For TiCu (P4/nmm), we search for the pressure that gives a mean nearest-neighbour distance of 2.5408 Å within 0.0020 Å. The runs use PBEsol in Quantum ESPRESSO 7.5. Calculations are available only at 0, 1.5, 3, 4.5 and 6 GPa.

A first run at 0 GPa yields 2.5640 Å. The value so far is too high. Since pressure usually brings the atoms closer together, the next run uses 3 GPa. It gives 2.5467 Å. A linear estimate from the last two runs gives about 4.0 GPa. We run at 4.5 GPa, the closest setting, and obtain 2.5406 Å. The target is reached within the tolerance. In total, three runs were made.